Which pressure gives GaSb (zinc blende) the wanted minimum direct gap

At what pressure does the minimum direct gap of GaSb (zinc blende) come to 1.24 eV within 0.03 eV? I determined this with HSE06 calculations in PySCF. I used structures relaxed with PBEsol as input for these calculations. The available runs cover 0, 1, 2, 3 and 4 GPa and nothing in between.

At 0 GPa the result is 0.68 eV. My first run used a setting at one end of the available range, and the value came out too low. That left only the settings on one side. I ran 2 GPa next, and it gave 0.98 eV. By a linear estimate from the last two runs, the target lies near 3.7 GPa. I run the closest available setting, 4 GPa, and get 1.24 eV. That is close enough, so no further runs were needed.